A survey of crystals that contain indium for a chosen Young's modulus

The aim is to identify one of 13 crystals that contain indium with a Young's modulus of 225 GPa, accurate to 7 GPa, and SevenNet-l3i5 calculations in SevenNet 0.13.0 are carried out candidate by candidate.

As a starting point, the volume per atom of every candidate is available from earlier calculations, and these values are given in the following table.

| candidate | structure | volume per atom (Å³) |
|---|---|---|
| ScInCu2O4 | P-3m1 | 13.611 |
| InNi3 | I4/mmm | 13.000 |
| Al10GaInAs12 | Amm2 | 24.124 |
| ScAlGaInO6 | R3 | 10.908 |
| AlGa2In2As4P | Cm | 25.263 |
| In3SbP2 | I-4m2 | 29.666 |
| Li3Mg2In2Ni | P-4m2 | 17.468 |
| Na3InO2 | Pmmm | 17.601 |
| Ga4In2AsP5 | Cm | 23.084 |
| Ga3InCu4O8 | P-3m1 | 12.051 |
| Al3Ga2InP6 | Cm | 21.648 |
| In3Ni2Au | Cccm | 19.466 |
| Al3InO6 | R-3 | 10.370 |

The choice of candidates was guided by earlier results for crystals that contain indium, in which a larger volume per atom is mostly accompanied by a lower Young's modulus.

The search starts with Li3Mg2In2Ni, for which the calculation gives 45 GPa. Because the last value is too low, Al3InO6 is chosen next for its smaller volume per atom of 10.370 Å³, yielding 250 GPa. A straight line through the last two results puts the target at a volume per atom of about 11.236 Å³. Of the remaining candidates, ScAlGaInO6 comes nearest with 10.908 Å³, and it gives 215 GPa. In this case the search was unsuccessful. Its guiding rule and the data gathered indicate that the wanted crystal would have a volume per atom between 10.370 Å³ and 10.908 Å³. Because no untested candidate lies within that interval, the search stopped at this point, with ScAlGaInO6's value of 215 GPa as the nearest result.